The target is a strain normal to the plane of -0.46 % for LiGaSeS (P3m1). A deviation of up to 0.10 % is acceptable. We change the biaxial strain in the (0001) plane and calculate with LDA in the unnamed code. Only the following settings can be chosen for a run: -2, -1, +1 and +2 %.

We begin at -2 %. The first run gives 0.92 %.

The current value is too high. Here the physics helps, since a crystal that is stretched in a plane usually gets thinner across it. The next setting is therefore +1 %. It gives -0.48 %.

That is what we wanted. The target of -0.46 % is reached within the tolerance, and the search ends after two runs.

We can also estimate the exact setting. Interpolating between the runs, exactly -0.46 % is reached at about +0.96 %.